We want the share of Au replaced by Co at which Au (fcc) has a transverse speed of sound of 0.35 km/s. A tolerance of 0.10 km/s is allowed. The runs use PET-OMat-S in UPET. Runs are possible only at 0, 25, 50, 75 and 100 %.

We start at 25 %. The result is 1.12 km/s. That is above the target. A single run cannot tell the direction, so we also try 50 %. It gives 1.81 km/s.

Wrong direction. Next run: 0 %, on the other side. Result: 0.39 km/s. The result lies within the tolerance, so the search is over.